Which strain along [11-20] under uniaxial stress gives PtSn (NiAs type) a Fermi velocity of 9.400 ×10⁵ m/s, within 0.006 ×10⁵ m/s? This is determined with WC in FLEUR. Before these calculations, each structure was relaxed with PBE. No settings other than -2, -1, 0, +1 and +2 % are available for runs.

First run at -1 %: 9.447 ×10⁵ m/s. Too high, with no direction known from one run. A second run at +1 % yields 9.374 ×10⁵ m/s. Taking the last two runs as a straight line, the target falls at about +0.3 %. The closest setting available, 0 %, yields 9.397 ×10⁵ m/s. The result is within the tolerance, and the search stops.

The runs, in the order in which they were carried out, are as follows.

| strain (%) | mean Fermi velocity (×10⁵ m/s) |
|---|---|
| -1 | 9.447 |
| 1 | 9.374 |
| 0 | 9.397 |